# Finding the share of Cl replaced by Br that gives ZrCl4 (P2/c) its desired lattice parameter c

At which share of Cl replaced by Br does the lattice parameter c of ZrCl4 (P2/c) reach 6.3557 Å, within 0.0200 Å? Calculations with PBE+D3(BJ) in VASP are used to answer this question. Within this study, a crystal can be computed at 0, 37.5, 62.5, 87.5 and 100 % only.

An initial run is made at 87.5 %, and it gives 6.4639 Å. Too high, then, though one run cannot tell which way to adjust. A second run at 37.5 % produces 6.3091 Å. A straight line through the previous two results meets the target at approximately 53 %. Running at the nearest available setting, 62.5 %, gives 6.3679 Å. The value is acceptably close to 6.3557 Å, and no further runs are required.